The aim here is to find the pressure at which ZrH2 (I4/mmm) has a volume per atom of 8.45 Å³, within 0.03 Å³. The calculations use r2SCAN in VASP. We only have calculations at 0, 4, 8 and 12 GPa, so those are the settings to choose from.

We start at 8 GPa, which gives 8.67 Å³. So far the result is too high. We know that pressure lowers the volume per atom, so the search moves to 12 GPa. That run gives 8.47 Å³. It is within the tolerance, so the search is done after two runs.